This section determines, by calculation with r2SCAN in VASP 6.6.1, the pressure that gives AlIn2N3 (P-3m1) a density of 7.65 g/cm³ to within 0.01 g/cm³. At settings other than 0, 2, 4 and 8 GPa, no runs could be done.

The first run, at 0 GPa, gives 7.39 g/cm³. The current result is too low, and pressure raises the density. This fixes the side on which the next setting is chosen. At 2 GPa the calculation gives 7.46 g/cm³. Drawing a straight line through the two most recent results gives an estimate of about 7.4 GPa. At the nearest available setting, 8 GPa, the value is 7.66 g/cm³. The result therefore agrees with the target of 7.65 g/cm³ within the tolerance, and no further run is needed.